# Which of the films with (11-20) faces has the wanted electron affinity

Target: an electron affinity of 3.342 eV, within 0.100 eV. Candidates: 11 films with (11-20) faces. Each is calculated in turn with HSE06@PBE in GPAW. Atomic positions and cells were first relaxed with LDA. From earlier calculations, the band gap is known for every candidate:

<table>
<tr><th>candidate</th><th>crystal structure</th><th>film</th><th>band gap (eV)</th></tr>
<tr><td>RbLiO(11-20)</td><td>P6_3/mmc</td><td>6.8 Å</td><td>2.254</td></tr>
<tr><td>CaZrO3(11-20)</td><td>P3m1</td><td>7.1 Å</td><td>4.798</td></tr>
<tr><td>Zn2SeS(11-20)</td><td>P3m1</td><td>9.6 Å</td><td>3.403</td></tr>
<tr><td>MgZn2O3(11-20)</td><td>P3m1</td><td>9.6 Å</td><td>3.446</td></tr>
<tr><td>MgSnTeS(11-20)</td><td>R3m</td><td>18.3 Å</td><td>0.809</td></tr>
<tr><td>ZnCdSe2(11-20)</td><td>P3m1</td><td>4.1 Å</td><td>3.369</td></tr>
<tr><td>Li2NbBiO6(11-20)</td><td>R-3</td><td>5.1 Å</td><td>2.807</td></tr>
<tr><td>Pb2SeS(11-20)</td><td>R3m</td><td>8.4 Å</td><td>1.664</td></tr>
<tr><td>Al2Ga2In2SbAs5(11-20)</td><td>–</td><td>8 Å, Sb at the surface</td><td>1.572</td></tr>
<tr><td>LiGaO2(11-20)</td><td>R-3m</td><td>8.7 Å</td><td>4.411</td></tr>
<tr><td>NaCNO(11-20)</td><td>R3m</td><td>3.5 Å</td><td>6.226</td></tr>
</table>

For films with (11-20) faces, earlier results link a larger band gap to a smaller electron affinity in most cases, which helps pick the next candidate. Starting with CaZrO3(11-20) gives 0.891 eV. The last result is too low. A smaller band gap points to Pb2SeS(11-20) (1.664 eV), which gives 3.278 eV. This is the crystal that was looked for, so the search ends.